Ni2CuAg3Sn2 (P-4m2): biaxial strain in the (001) plane required for a given mean nearest-neighbour distance

The biaxial strain in the (001) plane is sought at which Ni2CuAg3Sn2 (P-4m2) has a mean nearest-neighbour distance of 2.7500 Å (tolerance 0.0004 Å). Runs are done with SevenNet-0 in SevenNet 0.13.0. Calculations are restricted to the settings -1.6, -0.8, 0, +0.8 and +1.6 %.

The first run, at 0 %, gives 2.7532 Å. Above target. A run at -0.8 % is added to determine the direction and returns 2.7553 Å. Wrong direction. Going back past the earlier setting to +0.8 % gives 2.7515 Å. A straight line through the last two runs reaches the target at about +1.43 %. The nearest available setting, +1.6 %, gives 2.7501 Å. This is within tolerance of the target, and the search ends.